The aim was to find which of 10 crystals of space group P4mm that contain oxygen had a band gap of 2.043 eV, within 0.080 eV. The band gap was calculated for one candidate at a time with rev-vdW-DF2 in CP2K 2026.2.

Values of the volume per atom from earlier calculations are given below for all candidates.

```
candidate  volume per atom (Å³)
CuSnO2                     16.1
BaTiO3                     13.2
CdSnO2                     18.4
V2TeI2O                    23.2
SrTiO3                     12.1
ZrTiPb2O6                  13.9
CaTiO3                     11.8
CdSn3O4                    18.9
CuSn3O4                    17.5
PbTiO3                     13.2
```

The choice was guided by earlier results for crystals of space group P4mm that contain oxygen, in which a larger volume per atom mostly went with a smaller band gap.

First, CuSnO2 was calculated: 0.000 eV.

The result was too low. Next came SrTiO3, with a smaller volume per atom of 12.1 Å³, which gave 1.783 eV.

This was too low, so a crystal with a smaller volume per atom came next: CaTiO3, whose volume per atom was 11.8 Å³. It gave 2.052 eV.

The crystal sought had been found, after three runs.